For In6Sb2As3P (P3m1), we look for the biaxial strain in the (0001) plane that brings the density to 6.42 g/cm³, allowing a tolerance of 0.01 g/cm³. Each run is a PBE calculation in the unnamed code. For this question, results are available only for -2.4, -1.2, 0, +1.2 and +2.4 %.

We start with 0 % and obtain 6.55 g/cm³.

We know that stretching a crystal usually lowers its density. With the current value too high, this points to +1.2 % as the next setting, and the run there gives 6.48 g/cm³.

A linear estimate from the last two runs points to about +2.2 %. The nearest setting we can use is +2.4 %, and it gives 6.42 g/cm³.

With this, the target of 6.42 g/cm³ is met within the tolerance, and we stop.